**Selecting from crystals of two elements by bulk modulus**

Which of 17 crystals of two elements has a bulk modulus of 91.0 GPa, within 8.0 GPa? We answer this one candidate at a time. Each calculation uses SevenNet-l3i5 in SevenNet 0.13.0. From earlier calculations we have the following volumes per atom.

```
candidate             volume per atom (Å³)
GaRu3 (P6_3/mmc)                      14.1
Al5In (C2/m)                          18.5
TiZn3 (Cu3Au type)                    15.1
ZrO2 (Pca2_1)                         11.8
Zr3C2 (R-3c)                          15.7
AgMo3 (Cmmm)                          16.3
Ti2Ni (antifluorite)                  16.5
CoNi4 (I4/m)                          10.8
TiO2 (P6_222)                         20.2
Ge3N4 (P6_3/m)                        12.7
Te3Se (Im-3m)                         29.8
In2Ni (I4/mcm)                        18.7
RhRu3 (Pmmn)                          14.0
Co3Cu5 (P-6m2)                        12.4
Si3Ge (P-4m2)                         21.2
ZnP4 (P2_1/c)                         18.6
GaN (zinc blende)                     11.8
```

Among crystals of two elements, a larger volume per atom mostly goes with a lower bulk modulus. Earlier results show this. We use it to pick the next candidate.

The first candidate is GaRu3. Its bulk modulus comes out as 254.2 GPa. The result lies above the target. So we move to a larger volume per atom. TiO2, with 20.2 Å³, gives 68.0 GPa. A linear estimate asks for a volume per atom of about 19.4 Å³. Of the remaining crystals, In2Ni is nearest, with 18.7 Å³. This gives 81.5 GPa. Draw a straight line through the last two points. It meets the target near a volume per atom of 17.6 Å³. Al5In is closest, at 18.5 Å³, and yields 58.9 GPa. The value for Al5In moved further from the target. The tendency with volume per atom does not hold here. The search proceeds. To bring the value up, the next candidate has a smaller volume per atom: Ti2Ni (16.5 Å³). The result is 85.5 GPa. The result meets 91.0 GPa. So this crystal is the answer.